**Matching a desired mean nearest-neighbour distance within a set of crystals of space group Pmma**

Suppose we need a crystal with a mean nearest-neighbour distance of 1.67 Å, within 0.02 Å, from a set of 10 crystals of space group Pmma. Calculations with rigid-ion Morse in LAMMPS 22 Jul 2025 are done for one candidate after another. Below we list the mean atomic mass of all candidates, which is already known.

| candidate | mean atomic mass (u) |
|---|---|
| ZrSiO4 | 31 |
| ZrSnO4 | 46 |
| GeSnO4 | 43 |
| ZrTiO4 | 34 |
| TiSiO4 | 23 |
| SiGeO4 | 27 |
| BaSrZr2O6 | 50 |
| MgZrAl2O6 | 27 |
| ZrGeO4 | 38 |
| SnSiO4 | 35 |

The choice is guided by a trend seen in earlier results for crystals of space group Pmma: a higher mean atomic mass mostly comes with a larger mean nearest-neighbour distance.

A first calculation for ZrTiO4 yields a mean nearest-neighbour distance of 1.99 Å. Since the result is too high, we move to TiSiO4, whose mean atomic mass of 23 u is lower. Its result is 1.66 Å. This crystal is the one we were looking for, found after two runs.